Runs with PET-MAD-S 1.6 in UPET 0.3.1 are used to find the biaxial strain in the (0001) plane at which NbSiC2 (P3m1) has a volume per atom of 12.453 Å³, to within 0.030 Å³. Calculations are available only at the following settings: -1, 0, +1 and +2 %.

The search begins at 0 %, which gives 12.274 Å³.

As the result to date is too low, and because stretching a crystal usually gives it more volume, the search moves to +2 %. This gives 12.606 Å³.

A straight line through the last two runs reaches the target at about +1.1 %. The nearest available setting is +1 %, which gives 12.437 Å³.

The result agrees with the target of 12.453 Å³ within the tolerance, so the search stops here.

All of the runs mentioned so far are collected below, in the sequence in which they were made.

```
strain (%)  volume per atom (Å³)
0                         12.274
2                         12.606
1                         12.437
```